### Locating the pressure at which InAlN2 (P3m1) attains a given lattice parameter a

The aim of this series is to determine at which pressure the lattice parameter a of InAlN2 (P3m1) reaches 3.2153 Å, within 0.0060 Å. Calculations with PBEsol in VASP 6.6.1 are used to answer this. Only the settings 0, 5, 10, 15 and 20 GPa are open to calculation in the present work.

The initial run was made at 0 GPa and produced 3.3072 Å. Because pressure usually shortens the lattice parameters, a value that is too high indicates which side of the range to pursue. The run at 5 GPa was chosen on that basis and yields 3.2723 Å. A straight line through the last two runs reaches the target at about 13.2 GPa. The nearest available setting is 15 GPa, which gave 3.2125 Å. The tolerance is met, and the search is accordingly closed.